Choosing the share of Se replaced by S at which GaInTeSe (single layer) attains a required lattice parameter a

For GaInTeSe (single layer), which share of Se replaced by S gives a lattice parameter a of 3.9611 Å, within 0.0040 Å? We answer this with calculations in UPET, using PET-OMAD-S. A run may be requested at 0, 33.3, 66.7 and 100 %, but not at any other setting.

A first calculation at 33.3 % yields 3.9915 Å.

This is above the target. With only one result, the direction is not yet known, so a second run at 66.7 % is needed. It yields 3.9620 Å.

That is close enough to the target to count, and the search ends here.